# Setting the lattice parameter b of Co2Sn3Pb (Fmm2) by adjusting the pressure

Using r2SCAN in the unnamed plane-wave code, I searched for the pressure at which Co2Sn3Pb (Fmm2) has a lattice parameter b of 8.9305 Å, within 0.0100 Å. The available runs are at 0, 2, 4, 6 and 8 GPa, and computing at any other setting was not possible.

First try: 4 GPa, which gives 8.9787 Å. The value so far is too high. Since pressure usually shortens the lattice parameters, the next setting to try is 6 GPa, which gave 8.9314 Å. That is within tolerance of the target, so the search stops here.